On the share of Cl replaced by Br required for a prescribed mean nearest-neighbour distance of CsPbCl3 (cubic perovskite)

This study seeks the share of Cl replaced by Br that brings the mean nearest-neighbour distance of CsPbCl3 (cubic perovskite) to 3.197 Å, within 0.007 Å, by means of r2SCAN+D3(BJ) calculations with VASP. Runs could be performed exclusively at 0, 33.3, 66.7 and 100 %, and no intermediate settings were considered.

We begin at 66.7 %, which gives 3.127 Å.

Because the value is too low and one run alone does not reveal which way to proceed, a second calculation at 100 % is carried out. It returns 3.199 Å. The value thus meets the target of 3.197 Å within the stated tolerance, and the search ends here after two runs.